## Screening crystals that contain germanium for a specified band gap

The task is to find, among 13 crystals that contain germanium, a crystal with a band gap of 5.782 eV within 0.200 eV. We use DD-RSH-CAM in VASP and treat the candidates one by one. A relaxation with r2SCAN precedes these calculations and fixes the crystal structures.

Before any calculation, we have the mean atomic mass of every candidate, as follows.

```
candidate   structure  mean atomic mass (u)
Mg2Ge2As3P         C2                 56.20
ZnGeO3            R-3                 37.20
SiGe3O8          Pmmm                 31.16
Al2GeSe         I-42d                 51.39
MgGeP2          I-42d                 39.72
Si2GeSn3N8         Cm                 42.64
Mg2Ge2AsP3         C2                 45.21
Ge3SnO8          Pmmm                 38.72
TiGe3O8          Pmmm                 32.81
GeSe2           I-42d                 76.86
MgGeO3            R-3                 28.99
SiGeN2O          P2_1                 28.95
CdGeO3            R-3                 46.61
```

The choice of the next candidate follows a trend seen in earlier results for crystals that contain germanium: a higher mean atomic mass mostly comes with a smaller band gap.

The search starts with SiGeN2O. Its band gap is 7.039 eV.

This result is too high, so we turn to a crystal with a higher mean atomic mass: ZnGeO3, whose mean atomic mass is 37.20 u. It gives 6.048 eV.

Drawing a straight line through the two latest results, we expect the target at a mean atomic mass of roughly 39.41 u. MgGeP2, with 39.72 u, lies nearest among the rest. It yields 2.193 eV.

We are below the target and move to Ge3SnO8, whose mean atomic mass of 38.72 u is lower. This gives 4.708 eV.

After four runs, the search ends without a match. The results so far, together with the rule that guides the search, place the wanted crystal at a mean atomic mass between 37.20 u and 38.72 u, but none of the untried candidates falls in that range. The closest result belongs to ZnGeO3, at 6.048 eV.